Finding the pressure at which HfTiPb2O6 (P4/mmm) reaches a target mean nearest-neighbour distance

For HfTiPb2O6 (P4/mmm), the pressure is sought at which the mean nearest-neighbour distance comes to 2.124 Å, with a tolerance of 0.002 Å. Each run is a PBE calculation in VASP. Calculations are available only at 0, 2.5, 5 and 10 GPa.

A first calculation at 2.5 GPa yields 2.151 Å. It is known that pressure usually brings the atoms closer together. Given a result that is too high, the search continued with 5 GPa, which gave 2.142 Å. A straight line through the previous two results crosses the target at about 10.0 GPa. Taking the nearest available setting, 10 GPa, yields 2.125 Å. This meets the target 2.124 Å within the tolerance, and no further run is needed.